# Locating a given Debye temperature among crystals that contain silicon

The question considered is which of 13 crystals that contain silicon reaches a Debye temperature of 409 K, with a tolerance of 20 K. The Debye temperature is computed candidate by candidate, with PBE in CP2K. The following table gives the known mean atomic mass for all candidates.

\begin{tabular}{lr}
\hline
candidate & mean atomic mass (u) \\
\hline
Si5Sn3 (Pm) & 62.1 \\
TiSi3Ge4 (P-43m) & 52.8 \\
HfSiO4 (F-43m) & 45.1 \\
Si6Ge5Sn (P31m) & 54.2 \\
Si2GeO6 (C2) & 25.0 \\
TiSi2SnO8 (Immm) & 29.2 \\
ZnSiO3 (Pnma) & 28.3 \\
SiGe3Pb2 (Cm) & 110.1 \\
BaSiO3 (Amm2) & 42.7 \\
SiSn2Pb (R3m) & 118.2 \\
TiSiO4 (Pmc2\_1) & 23.3 \\
SrSi2 (P4\_132) & 47.9 \\
SiC (NiAs type) & 20.0 \\
\hline
\end{tabular}

The choice of candidate is guided by earlier results for crystals that contain silicon: where the mean atomic mass is higher, the Debye temperature is mostly lower.

For TiSi2SnO8, the first crystal calculated, the Debye temperature is 786 K.

The value is above the target. Next comes a crystal with a higher mean atomic mass: Si5Sn3, at 62.1 u. Its result is 353 K.

The straight line through the two most recent results reaches the target at a mean atomic mass of about 57.8 u. Si6Ge5Sn, whose mean atomic mass of 54.2 u is nearest, yields 422 K.

The result is close enough to 409 K, so this is the crystal that was looked for. The search took three runs.